This search runs through 13 crystals that contain hafnium to find a density of states near the Fermi level of 0.89 states/eV per atom, allowing 0.02 states/eV per atom. Calculations with LDA in Elk 10.4.9 are done for one crystal at a time. The geometries come from an earlier relaxation with r2SCAN. For all candidates, the mean atomic mass is known in advance. The values are as follows.

```
candidate           mean atomic mass (u)
HfTaSi2 (P4/mmm)                  103.90
ZrHfN2 (P-6m2)                     74.43
Hf5NbC3 (P31m)                    113.49
ZrHf2N2 (R3m)                      95.24
HfRh3 (Cu3Au type)                121.81
ZrHf (WC type)                    134.86
HfMoCN (P3m1)                      75.11
Li5HfAs2N (P4/mmm)                 41.89
Hf2NbMoN4 (P-6m2)                  75.23
Hf2N (CdI2 type)                  123.66
Hf2WC3 (I4/mmm)                    96.14
HfBe2 (P6/mmm)                     65.50
HfCu2 (I4/mmm)                    101.86
```

Previous results for crystals that contain hafnium relate the two properties. Those with a higher mean atomic mass mostly have a higher density of states near the Fermi level, and this directs the choice.

Starting with Hf2NbMoN4, the result is 0.42 states/eV per atom. The value lies below the target. Next comes HfRh3, which has a higher mean atomic mass, namely 121.81 u, and gives 0.89 states/eV per atom. This is the crystal sought. The search ends after two runs.